Calculations with PBE in CP2K 2026.2 were used to locate the pressure at which the lattice parameter a of LiGaCo2O4 (C2/m) came to 10.954 Å, within 0.020 Å. Only the settings 0, 4, 8 and 16 GPa were available for the calculations.

At 0 GPa, the initial run resulted in 11.259 Å. The result was too high, so the next setting was taken on the side indicated by the relation that pressure usually shortens the lattice parameters. 4 GPa was then calculated, giving 11.105 Å. A straight line through the last two runs reached the target at about 7.9 GPa. The nearest available setting, 8 GPa, gave 10.957 Å. This met the target of 10.954 Å within the tolerance, completing the search after three runs.